Target: a volume per atom of 29.7 Å³ (within 0.1 Å³) for Al4GaSb5 (R3m). The biaxial strain in the (0001) plane is varied and each setting is calculated with PET-OMAD-S in UPET 0.3.1. The entries for this crystal cover -0.75, 0, +0.75 and +1.5 % and no other settings.

At 0 %, the starting point, the result is 29.0 Å³. The value so far is too low. Since stretching a crystal usually gives it more volume, the next run uses +0.75 %, which gives 29.4 Å³. By linear estimate from the last two runs, the target lies near +1.31 %. The run at +1.5 %, the closest setting available, gives 29.7 Å³. The result lies within the tolerance, and the search stops here.